**Selecting from crystals of four elements by effective electron mass**

Among 11 crystals of four elements, a crystal with an effective electron mass of 0.098 mₑ, within 0.020 mₑ, is sought. Candidates are calculated one after another with r2SCAN, using GPAW.

For each candidate, the band gap has already been calculated. The values are as follows.

```
candidate	structure	band gap (eV)
CsKMgSe2	P-4m2	2.050
Mg2Cd3Hg3Se8	P222	0.884
Ba4ZrHf3S12	P-1	1.486
HfSi2SnO8	P2	4.370
MgCdSi2As4	I-4	1.579
ScTaSn2O6	Fm-3m	2.215
BaZr2PbO6	Pmm2	3.891
BaZr2PbO6	P4/mmm	3.814
Ba3HfSn2O9	P4/mmm	2.248
LaYAl2O6	I-42m	4.174
Zn3CdTe3Se	R3m	1.353
```

Earlier results show a trend for crystals of four elements: those with a larger band gap mostly have a larger effective electron mass. Candidates are chosen with this in mind.

Beginning with MgCdSi2As4, the calculation yields an effective electron mass of 0.228 mₑ. To bring the result down, a candidate with a smaller band gap is needed. The next calculation is for Mg2Cd3Hg3Se8, with a band gap of 0.884 eV, and gives 0.094 mₑ. The result matches the target of 0.098 mₑ within the tolerance, so this crystal is the one sought, found after two runs.